Which biaxial strain in the (010) plane gives Si2Ge7Sn3 (Cm) the wanted volume per atom

PBEsol calculations in VASP 6.6.1 are used to find at which biaxial strain in the (010) plane the volume per atom of Si2Ge7Sn3 (Cm) equals 25.6 Å³, within 0.1 Å³. The accessible settings are limited to -2, -1, 0, +1 and +2 %, and no intermediate values can be run.

At 0 %, the first run gives 24.9 Å³.

Because stretching a crystal usually gives it more volume, a value that is too low indicates which side to search next. The choice is +2 %, giving 25.5 Å³.

That result lies within the tolerance, so the search stops here after two runs.